Which of 15 films that contain tungsten has a surface energy of 2.79 J/m², within 0.09 J/m²? The surface energy is calculated with PBE in VASP 6.6.1, one candidate at a time. From earlier calculations, the mean nearest-neighbour distance is known for every candidate:

```
candidate,crystal structure,film,mean nearest-neighbour distance (Å)
Ta2WSi6(001),C222,6.6 Å,2.58
TiWSi4(110),F222,8.2 Å,2.49
WO2(001),P4_2/mnm,5.4 Å,1.92
Sr2ZnWO6(010),P2_1/c,5.7 Å,1.95
Ni2WMo2(100),C2/m,11.9 Å,2.56
Sr2MgWO6(100),I4/m,8.4 Å,2.00
WSiGe(100),Cmmm,4.7 Å,2.61
Nb2WCN2(010),Amm2,13.3 Å,2.18
HfWC(11-20),P3m1,7.8 Å,2.11
TaWCO(11-20),P3m1,7.6 Å,2.01
WMo3N2(100),Imm2,6.3 Å,2.08
W4Mo(010),Fmmm,4.5 Å,2.60
NbWMo(010),Fmm2,9.1 Å,2.72
VWO4(100),Cmmm,10.0 Å,1.91
GaW4S8(001),F-43m,4.9 Å,2.34
```

For films that contain tungsten, earlier results link a larger mean nearest-neighbour distance to a higher surface energy in most cases, which helps pick the next candidate.

The first candidate is WMo3N2(100), with a surface energy of 2.04 J/m².

The last result is too low. A larger mean nearest-neighbour distance points to GaW4S8(001) (2.34 Å), which gives 0.43 J/m².

The result for GaW4S8(001) moved away from the target, against the rule of thumb. So the mean nearest-neighbour distance is not all that counts. The search continues. Since the value is too low, NbWMo(010) is tried next for its larger mean nearest-neighbour distance of 2.72 Å. It gives 2.75 J/m².

The result lies within the tolerance, so this is the crystal being sought.